I wanted to find out which of 12 crystals of space group P3m1 had a band gap of 0.96 eV, within 0.06 eV. The candidates were calculated one at a time with PBE+D3(BJ) in CP2K. For the geometry, structures that had previously been relaxed with PBEsol were used. The following table lists the candidates with their mean atomic mass, which did not need to be calculated.

```
candidate	mean atomic mass (u)
Al8AsP7	32
ZnCd7Se8	93
Al4Ga2As5P	54
AlGaIn2P4	56
AlGaIn2Sb4	102
Ga3InAs4	78
AlInP2	51
Ga3InSb4	101
Al2In2Sb3P	85
AlGaIn2As4	78
Zn3TeSeS	72
ZnCdHgTe3	127
```

Earlier results showed a trend for crystals of space group P3m1: those with a higher mean atomic mass mostly had a smaller band gap. This guided which candidate was tried. I started with Ga3InAs4, which gave 0.00 eV. To bring the value up, a candidate with a lower mean atomic mass was needed. The choice was Al8AsP7, at 32 u, and its result was 1.92 eV. Because the result was too high, the search turned to a higher mean atomic mass. Zn3TeSeS, with a mean atomic mass of 72 u, gave 0.48 eV. A straight line through the last two results put the target at a mean atomic mass of about 59 u. Of the remaining candidates, AlGaIn2P4 came closest, with 56 u, and it gave 0.93 eV. This matched the target of 0.96 eV, and the search was stopped.